At which biaxial strain in the (001) plane does the density of Ba2TaSnO6 (P4/mmm) reach 7.425 g/cm³, within 0.030 g/cm³? Calculations with PBEsol in the unnamed code answer this. Only the values 0, +1.5, +3 and +4.5 % can be sampled in the calculations.

The search begins at 0 %, which gives 8.006 g/cm³. The value so far is too high. We know that stretching a crystal usually lowers its density. The next run therefore used +1.5 %. It gave 7.828 g/cm³. A straight line through the last two runs reaches the target at about +4.9 %. The nearest available setting is +4.5 %, which gives 7.433 g/cm³. This is within the tolerance of the target. The search ends here.